Which of 15 oxygen-doped crystals that contain nitrogen has a change in volume per atom of -0.51 %, within 0.08 %? We answer this by calculating the change in volume per atom of one candidate after another with PBEsol in Quantum ESPRESSO 7.5. For each candidate, the distance to the site's neighbours from earlier calculations is given below.

```
candidate  crystal structure                                                               defect  mean distance to neighbours (Å)
ZrN                NiAs type                                            O-doped, cell of 36 atoms                             2.35
HfTiN2                P4/mmm                                            O-doped, cell of 32 atoms                             2.31
ZrHf3N4               P4/mmm                                            O-doped, cell of 32 atoms                             2.31
ScInN2                  R-3m                                            O-doped, cell of 28 atoms                             2.33
TiMoN2                 P-3m1                                            O-doped, cell of 36 atoms                             2.18
Hf3NbN4                Pm-3m                                            O-doped, cell of 32 atoms                             2.30
Y2Sc3N5                 C2/m                                            O-doped, cell of 30 atoms                             2.36
ZrHfTiN3                P3m1                                            O-doped, cell of 24 atoms                             2.27
GaAl3N4                Pm-3m                                            O-doped, cell of 32 atoms                             2.12
CaN2                  I4/mmm                                            O-doped, cell of 24 atoms                             1.48
Y2ScAlN4                 R3m                                            O-doped, cell of 32 atoms                             2.33
Zr2NbN3                P-3m1                                            O-doped, cell of 24 atoms                             2.33
Sc3InN4                 Pmmm                                            O-doped, cell of 32 atoms                             2.34
ZnGeN2                   R3m  O-doped, −0.8% biaxial strain in the (0001) plane, cell of 28 atoms                             2.00
Cu3NF3                 Pm-3m                                            O-doped, cell of 28 atoms                             2.16
```

The choice of candidates follows a trend from earlier results for oxygen-doped crystals that contain nitrogen: a larger distance to the site's neighbours mostly comes with a smaller change in volume per atom.

O-doped Sc3InN4 is calculated first and gives a change in volume per atom of -0.18 %.

This is above the target, so a crystal with a larger distance to the site's neighbours is next: O-doped Y2Sc3N5, with 2.36 Å. It gives -0.52 %.

This matches the target of -0.51 %, so the search ends with this crystal.